I searched 10 crystals of space group Pmc2_1 for one with a volume per atom of 16.780 Å³, allowing 0.600 Å³ either way. The volume per atom of each candidate came from a separate rev-vdW-DF2 calculation in VASP. Before starting, we already had the mean atomic mass for all candidates, given in the following table.

| candidate | mean atomic mass (u) |
|---|---|
| Bi2SeSCl2 | 100.0 |
| GeSnTeSe | 99.5 |
| ZrWO5 | 50.7 |
| Pb2TeSe | 155.2 |
| CoNiSi2 | 43.4 |
| HfWO5 | 63.2 |
| GePbS2 | 86.0 |
| NaBS2 | 24.5 |
| SbAs3Se6 | 82.0 |
| Sn2PI | 98.8 |

Among crystals of space group Pmc2_1, a higher mean atomic mass has mostly gone with a larger volume per atom in earlier results. I used that to guide the choice.

The first candidate is GePbS2, and its volume per atom comes out at 23.317 Å³.

The result is above the target. I therefore moved to a crystal with a lower mean atomic mass, namely ZrWO5 (50.7 u), which gives 16.492 Å³.

That is close enough to 16.780 Å³, so the search stops with this crystal.